At which biaxial strain in its plane does the film height of InSbTeSe2 (single layer) reach 6.610 Å, within 0.008 Å? Calculations with PBEsol in VASP 6.6.1 can answer this. Runs were possible at a fixed set of settings only. These were 0, +0.5, +1 and +2 %.

A first calculation at +2 % gives 6.464 Å. The first run sat at one end of the range of settings, and its value was too low. That leaves only settings on one side. The next run uses +0.5 %. It gives 6.579 Å. Draw a straight line through the last two points. It reaches the target near +0.10 %. At 0 %, the nearest option, the result is 6.615 Å. The value is within the tolerance. No further runs are needed.